Out of 11 crystals of space group P4/mmm, I wanted one whose maximum zone-centre phonon frequency without LO shift came to 493.73 cm⁻¹ within 10.00 cm⁻¹. I ran PW91 calculations in VASP 6.6.1, one candidate after another. The mean atomic mass of each candidate was already known and is listed below.

| candidate | mean atomic mass (u) |
|---|---|
| RuW | 142 |
| TaRu | 141 |
| RuMo | 99 |
| Al2CuRu | 55 |
| Be2PtRu | 79 |
| ScAlN2 | 25 |
| NbRu | 97 |
| ScInN2 | 47 |
| Ti2CuRu | 65 |
| Nb2CuRu | 88 |
| Nb3W | 116 |

Among crystals of space group P4/mmm, earlier results showed mean atomic mass and maximum zone-centre phonon frequency without LO shift mostly moving in opposite directions: a higher mean atomic mass usually meant a lower maximum zone-centre phonon frequency without LO shift. This guided the choice. My first pick was NbRu, with a result of 146.81 cm⁻¹. The result fell short, so the next pick was ScAlN2, which has a lower mean atomic mass (25 u). That gave 619.33 cm⁻¹. The last two points, on a straight line, pointed to a mean atomic mass of about 44 u. Among the remaining crystals, ScInN2 with 47 u was closest. It gave 493.88 cm⁻¹. That was within the tolerance of the target, so this crystal was the one I was looking for.